We want to know at which biaxial strain in the plane normal to [001] the pressure of WC (P-6m2) reaches -3 GPa, within 1 GPa. We answer this with PBEsol calculations in the unnamed code. Runs are available at -2.5, -2, -1.5, -1, -0.5, +0.5, +1, +1.5 and +3 % and at no other settings.

Starting at +1.5 %, we get a result of -8 GPa.

The value obtained so far is too low. Since stretching a crystal lowers the pressure in it, the next run uses -1 %, which gives 6 GPa.

Fitting a straight line through the last two runs, we expect the target near +0.61 %. The closest setting available is +0.5 %, and there the result is -3 GPa.

With this result inside the tolerance, we stop after three runs.

Below is a summary of all runs described in this section, in the order in which they were carried out.

\begin{tabular}{lr}
\hline
strain (\%) & pressure (GPa) \\
\hline
1.5 & -8 \\
-1 & 6 \\
0.5 & -3 \\
\hline
\end{tabular}